We look for a minimum direct gap of 4.5 eV, within 0.2 eV, among 11 crystals of two elements. The candidates are calculated one after the other with WC+SOC, run in GPAW. The crystal structures were relaxed beforehand with PBEsol, a different method from the one used for these values. Each candidate comes with a known mean atomic mass, as listed here.

| candidate | structure | mean atomic mass (u) |
|---|---|---|
| SiC | zinc blende | 20 |
| ScN | P6_3/mmc | 29 |
| SnC | zinc blende | 65 |
| GaN | zinc blende | 42 |
| GaP | R-3m | 50 |
| Li2Te | antifluorite | 47 |
| TiC | zinc blende | 30 |
| BN | wurtzite | 12 |
| AlN | wurtzite | 20 |
| GaN | wurtzite | 42 |
| SiGe | zinc blende | 50 |

We can make use of earlier results for crystals of two elements. In those, the mean atomic mass and the minimum direct gap mostly move in opposite directions, so a higher mean atomic mass points to a smaller minimum direct gap.

First in line is SnC. The calculated minimum direct gap is 0.7 eV.

The value is below the target. We therefore choose GaN (zinc blende), which has a lower mean atomic mass of 42 u, and obtain 1.8 eV.

We are below the target, so the next crystal should have a lower mean atomic mass. SiC fits, with 20 u, and gives 4.5 eV.

That is close enough to 4.5 eV, and the search ends with this crystal.